Using VASP with PBE, runs at several values of the strain along [001] under uniaxial stress are made until the minimum direct gap of Ba2TiSnO6 (P4/mmm) is within 0.009 eV of 1.914 eV. Runs are available only at the following settings: 0, +0.75, +1.5 and +2.25 %.

At 0 %, the starting point, the result is 2.023 eV.

A first run at the edge of the range gave too high a value. There is nothing further out to try, so the search moves inward to +0.75 %, which yields 1.965 eV.

Drawing a straight line through the last two results puts the target near +1.41 %. The closest setting on offer is +1.5 %, and it gives 1.908 eV.

That is within the tolerance of the target, so the search ends after three runs in total.